Goal of this workflow: among 13 crystals that contain germanium, find one whose longitudinal speed of sound is within 0.10 km/s of 3.89 km/s. The candidates are calculated one at a time in VASP at the r2SCAN level.

From earlier calculations, the mean nearest-neighbour distance of every candidate is already known:

```
candidate	structure	mean nearest-neighbour distance (Å)
GeSiC2	P-4m2	1.91
SiGe2Sn	P-4m2	2.49
Ge3SeS2	P-3m1	2.72
SiGe7	Amm2	2.43
Ba6SiGeO2	P4/mmm	2.90
SiGe	NiAs type	2.62
Cd2GeSnAsP3	P1	2.43
BeCdGe2As4	I-4	2.37
RuGe2	I4/mcm	2.55
GeSn	rock salt	2.87
GeTe	rock salt	2.99
MgGeN2	P3m1	1.87
BaGeO3	cubic perovskite	2.12
```

Earlier results for crystals that contain germanium show that those with a larger mean nearest-neighbour distance mostly have a lower longitudinal speed of sound. This guides which candidate to try next.

1. The first candidate is BeCdGe2As4, and its longitudinal speed of sound comes out at 4.88 km/s.
2. Above target. Going to a larger mean nearest-neighbour distance, we calculate RuGe2 (2.55 Å) and get 5.59 km/s.
3. This did not go as the rule of thumb suggested: RuGe2 took us further from the target, so there is more to it than the mean nearest-neighbour distance. We need to come down, so we try GeSn, whose mean nearest-neighbour distance of 2.87 Å is larger. The calculation gives 3.83 km/s.

This crystal meets the target within the tolerance. The search took three runs in total.